At which strain along [001] under uniaxial stress does the transverse strain of ZrHfTi2O8 (C222) come to -0.279 %, within 0.060 %? This is determined below with MACE-MPA-0 in MACE. The settings considered here are restricted to -1.6, -0.8, +0.8 and +1.6 %.

An initial run is made at -1.6 % and results in 0.628 %. It is known that a crystal that is stretched in one direction usually shrinks across it. With the current value too high, the calculation was therefore repeated at +0.8 %, which yielded -0.306 %. The result is therefore sufficiently close to the target of -0.279 %, and no further runs were needed.